Which biaxial strain in the (001) plane gives NiSi3P4 (I-42m) a volume per atom of 16.810 Å³, within 0.030 Å³? To find out, we calculate the volume per atom with PET-OMat-S+D3(BJ) in UPET at several settings. We can carry out runs at -4.5, -3, -1.5 and 0 % and at no other settings.

The search opens with a run at 0 %, which gives 17.035 Å³.

So far the value is too high. Physics gives a clear hint here: stretching a crystal usually gives it more volume. Following that hint, we move to −1.5 % and obtain 16.823 Å³.

This is within the tolerance, and the search ends here after two runs.